We look for a surface energy of 1.2 J/m², within 0.1 J/m², among 9 films that contain tungsten, calculating one candidate at a time with PBE in GPAW. The table below lists the mean nearest-neighbour distance of every candidate, taken from earlier calculations.

```
candidate,crystal structure,film,mean nearest-neighbour distance (Å)
NbWO4(100),I-4m2,6.0 Å,1.959
TaWO4(010),Cmmm,7.1 Å,1.969
W3Mo(0001),R-3m,5.5 Å,2.553
WSi2(001),I4/mmm,15.7 Å,2.585
TaWSi2Ge2(100),C2/m,8.2 Å,2.613
Hf3WO8(010),Cmmm,10.4 Å,2.013
CoNiW2(110),Pmmm,8.7 Å,2.558
W2Mo(010),Cmmm,14.3 Å,2.697
TiWC(11-20),P3m1,6.0 Å,2.060
```

We can use a trend from earlier results: in films that contain tungsten, a larger mean nearest-neighbour distance usually comes with a higher surface energy.

Candidate one is W2Mo(010), and its surface energy is 3.7 J/m². This lies above the target. A crystal with a smaller mean nearest-neighbour distance comes next, namely TaWO4(010) (1.969 Å), and the result is 1.1 J/m². This is the crystal we were looking for.